Among 13 crystals of space group R3, we seek one whose band gap equals 2.5 eV within 0.1 eV, evaluating the candidates one after another with LDA in SIESTA. The crystal structures used here had been relaxed beforehand with a different method, PBEsol.

The following table collects the mean atomic mass, which is known in advance for all candidates.

\begin{tabular}{lr}
\hline
candidate & mean atomic mass (u) \\
\hline
MnCrIr6Si8 & 92.8 \\
Mg2TiGeO6 & 26.5 \\
CrIr3Si4 & 92.6 \\
Pt4Bi7Sb & 197.1 \\
AlIn2N3 & 49.8 \\
ZnSnBi2O6 & 69.8 \\
Co4Si3Ge & 49.1 \\
Y2AlN3 & 41.1 \\
SiGeSn2O6 & 43.4 \\
ScGa3O6 & 35.0 \\
Zn2GeSnO6 & 41.8 \\
Ru3MoGe4 & 86.2 \\
ZrTiMn2O6 & 34.5 \\
\hline
\end{tabular}

Since earlier results for crystals of space group R3 show a higher mean atomic mass mostly accompanying a smaller band gap, the search among them relied on this tendency.

1. Starting with CrIr3Si4, the calculated band gap is 0.0 eV.
2. The value falls short of the target, so the next candidate has a lower mean atomic mass. This is Mg2TiGeO6, with 26.5 u, and it gives 3.2 eV.
3. From the last two results, a linear estimate suggests a mean atomic mass of about 41.0 u. Among the remaining crystals, Y2AlN3 (41.1 u) lies nearest and gives 2.5 eV.

The search thus ends with this crystal as the one that was sought.